The aim here is to find the pressure at which Mg2C3 (Pnnm) has a lattice parameter b of 6.2944 Å to within 0.0100 Å. We address this with PET-OMat-S in UPET. Runs are available at 0, 3, 6 and 12 GPa and at no other settings.

At 3 GPa, the starting point, the result is 6.4568 Å. The value so far is too high. Since pressure usually shortens the lattice parameters, the next run moved to 6 GPa, which gave 6.3951 Å. A straight line through the last two runs reaches the target at about 10.9 GPa. The nearest available setting is 12 GPa, which gives 6.2945 Å. That result lies within the tolerance, and no further runs were needed. The search took three runs in total.